### A target density among crystals of space group P3m1

Target: a density of 2.153 g/cm³, within 0.100 g/cm³. Candidates: 17 crystals of space group P3m1. Each is calculated in turn with PET-OMat-S in UPET 0.3.1. The table lists the known mean atomic mass for each candidate.

```
candidate,mean atomic mass (u)
Al6CoNiRu,42.29
Ga2In2BiAs3,100.35
In4SbP3,84.25
Al2In2AsP3,56.43
CuSbSe2,85.81
Ga4As3P,66.83
HfSi4C5,35.09
Ga2In4Sb5P,103.21
BeCdHgSe3,93.15
MoSiC2,37.01
AlGa2As3,65.20
VAl2SbO8,29.55
Zn5HgTe4Se2,99.65
ZrTi3Re8,143.71
CaZn3Cd2O6,46.42
Ti2TaSiC4,44.10
Hg8Se3S5,125.12
```

For crystals of space group P3m1, earlier results link a higher mean atomic mass to a higher density in most cases, which helps pick the next candidate.

Starting with Al6CoNiRu gives 4.462 g/cm³. Since the value is too high, VAl2SbO8 is tried next for its lower mean atomic mass of 29.55 u. It gives 2.143 g/cm³. With 2.143 g/cm³, VAl2SbO8 meets the target of 2.153 g/cm³.